Using VASP 6.6.1 with HSE06, I determine which of 12 crystals that contain indium has a band gap of 2.77 eV, to within 0.10 eV, by calculating one candidate after another. Before these calculations, I had relaxed the crystal structures with PBEsol. The table lists the known mean atomic mass of each candidate.

| candidate | structure | mean atomic mass (u) |
|---|---|---|
| GaIn3As2P2 | R3m | 78 |
| AlInO3 | R3m | 38 |
| Al2GaInSe5S | Pm | 67 |
| In5As2P3 | Cm | 82 |
| In4SbN3 | P-43m | 78 |
| YAl2Ga4InN8 | Cm | 41 |
| YAlInN3 | Amm2 | 45 |
| GaInP2 | P-4m2 | 62 |
| YInN2 | R-3m | 58 |
| Y4ScInN6 | P-6m2 | 50 |
| GaInSeS | R3m | 74 |
| Rb2InAgBr6 | Fm-3m | 87 |

Guide for the search: among crystals that contain indium, earlier results show that a higher mean atomic mass mostly comes with a smaller band gap. The first candidate is In5As2P3, which gives 1.03 eV. The last value is too low. I continue with YInN2, whose mean atomic mass of 58 u is lower, and get 2.83 eV. The result is close enough to 2.77 eV, so this crystal is my answer.